In this protocol the density of 11 crystals that contain sulfur is calculated one crystal after the other with PBE+D3(BJ) in GPAW until one of them reaches 8.400 g/cm³ within 0.100 g/cm³.

The table below gives the known mean atomic mass of all candidates.

| candidate | structure | mean atomic mass (u) |
|---|---|---|
| VSeS | P-3m1 | 54 |
| NbS2 | R-3m | 52 |
| Nb3SnSe2S6 | Pm | 62 |
| HfWSe2S2 | P-6m2 | 97 |
| ReMoTe2S2 | Cm | 100 |
| WSnTeS3 | P3m1 | 88 |
| NbReS4 | P-3m1 | 68 |
| ReMo3Se4S4 | P3m1 | 77 |
| Sn2Se3S | Pm | 84 |
| NiSO | R3m | 36 |
| NbReMo2S8 | P3m1 | 61 |

Earlier results for crystals that contain sulfur show that those with a higher mean atomic mass mostly also have a higher density, and this guides the choice of the next candidate.

For ReMo3Se4S4, with which the search opens, the result is 6.965 g/cm³.

To raise the value toward the target, a crystal with a higher mean atomic mass is chosen next: HfWSe2S2, at 97 u, which gives 7.900 g/cm³.

This is too low, so the next candidate should have a higher mean atomic mass. We choose ReMoTe2S2, whose mean atomic mass is 100 u, and obtain 8.388 g/cm³.

The calculation for ReMoTe2S2 gives 8.388 g/cm³, which is within the tolerance, so the search is complete after three runs.